### Finding a crystal with a given band gap among crystals that contain fluorine

Task: find which of 14 crystals that contain fluorine had a band gap of 7.037 eV, within 0.300 eV. The band gap was calculated with revTPSS in VASP 6.6.1, one candidate at a time. The crystal structures had been relaxed with PBE before these calculations.

The mean atomic mass of each candidate was already known:

\begin{tabular}{lrr}
\hline
candidate & structure & mean atomic mass (u) \\
\hline
NaBiI2F2 & P4mm & 87 \\
Li2BiAsF12 & P-1 & 33 \\
LuTaN2F2 & P-4m2 & 70 \\
NaBiCl2F2 & P4mm & 57 \\
Ba2Zr2N3F3 & P4mm & 56 \\
NaYF4 & R-3m & 31 \\
KGaF4 & I-4m2 & 31 \\
VBiN2F2 & Cmmm & 54 \\
LuSbN2F2 & P-4m2 & 60 \\
LuNbN2F2 & P-4m2 & 56 \\
MgF2 & rutile & 21 \\
KScF4 & I-4m2 & 27 \\
BaSrCl2F2 & Imma & 56 \\
Sn3PO4F3 & R3 & 46 \\
\hline
\end{tabular}

Among crystals that contain fluorine, a higher mean atomic mass had mostly gone with a smaller band gap in earlier results. The search was steered by this.

A first calculation on Ba2Zr2N3F3 gave a band gap of 0.000 eV. The last result was below the target. Next was MgF2, chosen for its lower mean atomic mass of 21 u, and it gave 7.019 eV. The value fell within the tolerance, so the search ended with this crystal.